**Target minimum optical phonon frequency of Ba2SrPbO (P4/mmm): determination of the biaxial strain in the (001) plane**

Calculations with PET-MAD-S 1.6 in UPET determine the biaxial strain in the (001) plane at which the minimum optical phonon frequency of Ba2SrPbO (P4/mmm) comes to 50 cm⁻¹, within 1 cm⁻¹. Settings other than 0, +1.2, +2.4 and +3.6 % are not available.

The first run, at 0 %, gives 54 cm⁻¹. The first run used an extreme setting and gave a value that is too high, which leaves settings on one side only. The next is +1.2 %, giving 50 cm⁻¹. The target 50 cm⁻¹ is met within the tolerance, which ends the search after two runs.